**Picking a crystal by formation energy among crystals that contain zinc**

Among 9 crystals that contain zinc, I looked for one with a formation energy of -0.466 eV/atom, give or take 0.030 eV/atom. Each candidate was calculated separately with PBE+D3(BJ) in the unnamed code.

For each candidate, the mean atomic mass is already available:

| candidate | structure | mean atomic mass (u) |
|---|---|---|
| MgZn2Si3N6 | Cm | 27 |
| Zn6P3BrCl2 | P31m | 53 |
| HfTiV2Zn12 | I4/mmm | 70 |
| Mg2ZnSi3N6 | Cm | 24 |
| Zn2PBr | R3m | 60 |
| ZnSnO2 | P4/nmm | 54 |
| Zn2BiBr | R3m | 105 |
| Zn2SbBr | R3m | 83 |
| Zn2AsBr | R3m | 71 |

Looking at earlier results for crystals that contain zinc, those with a higher mean atomic mass tend to have a higher formation energy. I used that to pick candidates.

I started with Mg2ZnSi3N6, which gives -0.805 eV/atom. Too low means going to a higher mean atomic mass. For Zn6P3BrCl2 (mean atomic mass 53 u) the result is -0.425 eV/atom. That's too high, so next is a crystal with a lower mean atomic mass: MgZn2Si3N6, at 27 u. It gives -0.679 eV/atom. After three runs, I have to report that the search came up empty. The results and the search rule both point to a mean atomic mass somewhere between 27 u and 53 u, and there's no untried candidate in that interval. Zn6P3BrCl2's value of -0.425 eV/atom was the nearest we got.